### Matching a required formation energy within crystals that contain sodium

Out of 10 crystals that contain sodium, I want one whose formation energy comes to -0.4384 eV/atom within 0.0800 eV/atom. The calculations use PBEsol in VASP 6.6.1, and I do them for one candidate at a time.

The table below lists the volume per atom of each candidate from earlier calculations.

```
candidate           volume per atom (Å³)
Na2MgSn (P6_3/mmc)                 27.16
Na2Li2TeO (R-3m)                   20.22
NaVO3 (C2/c)                       14.09
Na3Al2AgB2S8 (C2)                  18.84
NaBiO3 (R-3)                       14.52
NaLiZrMoO6 (R3)                    11.64
NaHO (Cmcm)                        10.36
NaGa2AgTe4 (I-4)                   31.68
NaSmO2 (P6_3/mmc)                  17.79
NaInSe2 (I4/mcm)                   24.66
```

I picked the candidate using earlier results for crystals that contain sodium, where the formation energy is mostly higher when the volume per atom is larger. First run: NaVO3, giving -2.3555 eV/atom. That is too low, so the next candidate should have a larger volume per atom. I chose Na2MgSn, whose volume per atom is 27.16 Å³. It gives -0.2192 eV/atom. The straight line through the last two results meets the target near a volume per atom of 25.82 Å³, so I ran NaInSe2, whose volume per atom of 24.66 Å³ is the closest left. It gives -0.7757 eV/atom. After three runs, I have no candidate to propose. The results and the rule I followed point to a volume per atom between 24.66 Å³ and 27.16 Å³ for the wanted crystal, yet every untried candidate lies outside that range. Of the crystals computed, Na2MgSn came closest, with -0.2192 eV/atom.